# Search among crystals of four elements for a target effective electron mass

I looked among 9 crystals of four elements for an effective electron mass of 0.68 mₑ, within 0.02 mₑ. The effective electron mass was calculated for one candidate after another, with mBJ in VASP. For the structures I relied on a prior relaxation with PBEsol. For each candidate, the band gap is already known from earlier calculations. I collect these values in the following table.

```
candidate	structure	band gap (eV)
Mg2CdC3N6	C2/m	4.34
Mg4Te2SeS	P3m1	2.90
Si3Ge2SnN8	C2	3.46
Al3InCd2Se8	C2	2.67
Mg3Zn4CdO8	R-3m	2.80
NaSbTeSe	P3m1	0.59
Al2Ga2InN5	R3m	1.90
ScInSi2O7	C2/c	5.80
AlGaAg2O4	C2/m	1.69
```

Among crystals of four elements, earlier results show that those with a larger band gap mostly have a larger effective electron mass. I used this to guide the choice. For the first candidate, AlGaAg2O4, the effective electron mass is 0.38 mₑ. Since the result is too low, the next candidate has a larger band gap. I chose Si3Ge2SnN8 (3.46 eV), which gives 0.34 mₑ. The rule of thumb failed for Si3Ge2SnN8, whose result moved away from the target. The band gap is not the only factor, so I went on with the search. Since the result is too low, the next candidate has a larger band gap. I chose ScInSi2O7 (5.80 eV), which gives 0.69 mₑ. I therefore take this crystal as the answer to the search, after three runs in total.